We want to find, among 14 crystals that contain carbon, one with a band gap of 2.147 eV, give or take 0.300 eV. I calculate the band gap with HSE06 in VASP 6.6.1 for one candidate after the other. The structures used here come from an earlier relaxation with PBE, not with the method used for these values. We already know the mean atomic mass of all the candidates. They are listed here:

| candidate | mean atomic mass (u) |
|---|---|
| MgAl2C2 (P-3m1) | 20.5 |
| Al2CS (R3m) | 24.5 |
| CO2 (P4_12_12) | 14.7 |
| SiC (wurtzite) | 20.0 |
| SnGeSiC (P3m1) | 57.9 |
| Al4C3 (R-3m) | 20.6 |
| Si2CO6 (C2) | 18.2 |
| TiWCN (P3m1) | 64.4 |
| TaNb4C2N3 (P-6m2) | 61.9 |
| Si4GeSnC2 (Pm) | 41.0 |
| HfC (zinc blende) | 95.3 |
| Sc3TlC (Pm-3m) | 70.3 |
| GeSiC2 (R3m) | 31.2 |
| InCuC2O6 (R-3) | 29.8 |

What helps here is that, for crystals that contain carbon, earlier results show a higher mean atomic mass mostly going with a smaller band gap. I picked candidates on that basis.

The first candidate was TaNb4C2N3, with a band gap of 0.000 eV. The result lies below the target. The next candidate was Si4GeSnC2, with a lower mean atomic mass of 41.0 u, and it gave 0.801 eV. Since the result is below the target, I moved to a lower mean atomic mass and took InCuC2O6 (29.8 u), which gave 2.094 eV. That matches the target of 2.147 eV within the tolerance, so this is the crystal I was looking for. It took three runs to find it.